Determination of the strain along [100] under uniaxial stress at which Nb2AsP (Cm) attains a specified transverse strain

A value of the strain along [100] under uniaxial stress is sought for which Nb2AsP (Cm) has a transverse strain of 0.231 %, within 0.040 %. The transverse strain is calculated with PBE using VASP 6.6.1. Runs are limited to the following settings: -1.6, -0.8, +0.8 and +1.6 %.

A first calculation is made at +1.6 %, with the result −0.418 %. The current value being too low, the next setting is taken on the side indicated by the fact that a crystal that is stretched in one direction usually shrinks across it. At +0.8 %, −0.211 % is found. The last two runs, joined by a straight line, put the target at roughly −0.91 %. The run is made at −0.8 %, the nearest available setting, and gives 0.212 %. The result agrees with the target, 0.231 %, to within the tolerance. The search is therefore stopped.

The runs described above are listed below in the order in which they were carried out.

| strain (%) | transverse strain (%) |
|---|---|
| 1.6 | −0.418 |
| 0.8 | −0.211 |
| −0.8 | 0.212 |